We look for a crystal among 9 crystals of space group P6_3mc with a shear modulus of 13.1 GPa, to within 1.0 GPa. Each candidate is calculated separately, using r2SCAN+D3(BJ) in VASP.

Earlier calculations have already provided the mean nearest-neighbour distance of these candidates. They are listed here.

```
candidate	mean nearest-neighbour distance (Å)
MoTeS	2.5187
Al2TeSe	2.5440
WTeS	2.5216
TiSe2	2.5461
Ga2TeSe	2.4948
NiO2	1.8610
In2TeSe	2.7416
NiSe2	2.3738
ReTeS	2.4937
```

Among crystals of space group P6_3mc, a larger mean nearest-neighbour distance has mostly gone with a lower shear modulus in earlier results, and the search uses this to choose the next candidate. First up is WTeS, with a result of 42.1 GPa. Since the value is too high, we pick In2TeSe, whose mean nearest-neighbour distance is larger at 2.7416 Å. The calculation gives 13.4 GPa. Since this matches 13.1 GPa within the tolerance, the search ends with this crystal.